### Finding the strain along [1-100] under uniaxial stress at which ZrN (NiAs type) reaches a target density

The task is to bring the density of ZrN (NiAs type) to 7.29 g/cm³, within 0.01 g/cm³, by changing the strain along [1-100] under uniaxial stress. Each run is an r2SCAN calculation in VASP 6.6.1. The choice is limited to -3, -2, -1 and 0 %. A run at a setting in between is not possible.

The first setting is -2 %. It gives 7.32 g/cm³. So far the result is too high. Because stretching a crystal usually lowers its density, the next setting is -1 %. It gives 7.28 g/cm³. The result lies within the tolerance of the target value. We stop. Between the runs, the exact value 7.29 g/cm³ lies at about -1.25 %.